**The pressure at which TiSe2 (CdI2 type) reaches a chosen mean nearest-neighbour distance**

Using PBE+D3(BJ) in GPAW, we calculate the mean nearest-neighbour distance of TiSe2 (CdI2 type) at several values of the pressure until it reaches 2.5346 Å, within 0.0010 Å. Here the available settings are 0, 1, 2 and 4 GPa, and results exist for no others.

At 0 GPa, the first run gives a value of 2.5412 Å. As the value we have is too high, we use the fact that pressure usually brings the atoms closer together to decide where to go next. This points to 2 GPa, for which the calculation gives 2.5278 Å. Taking the last two runs as points on a straight line puts the target at roughly 1.0 GPa. Running at 1 GPa, as near to that as the settings allow, gives 2.5343 Å. With this result inside the tolerance, the search is finished.